The biaxial strain in the (001) plane is to be found at which ZrHfN2 (P4/mmm) has a Fermi velocity of 10.136 ×10⁵ m/s, within 0.010 ×10⁵ m/s. Calculations are done with PBEsol in VASP 6.6.1. The available settings are limited to -0.8, 0, +0.8 and +1.6 %.

The search begins at -0.8 %, which gives 10.203 ×10⁵ m/s. An extreme setting was used first and produced a result above the target. Only one side of the range is left to search. +0.8 % gave 10.036 ×10⁵ m/s. A linear estimate from the last two runs puts the target near -0.16 %. The closest setting available is 0 %, which gives 10.131 ×10⁵ m/s. This is within the tolerance of the target, and the search ends.